**Share of Pt replaced by Cu at which Cd2Pt (antifluorite) attains the wanted lattice parameter a**

For Cd2Pt (antifluorite), the share of Pt replaced by Cu giving a lattice parameter a of 6.244 Å within 0.008 Å is located with PBEsol calculations in the unnamed plane-wave code. The settings available for runs are limited to 0, 25, 50, 75 and 100 %.

The calculation at 0 % yields 6.327 Å.

A result above the target was obtained at the very first setting, which lay at one end of the range. Only one direction was therefore left open, and 50 % was run next, giving 6.250 Å.

This result lies within the tolerance of the target value, so no further runs were made.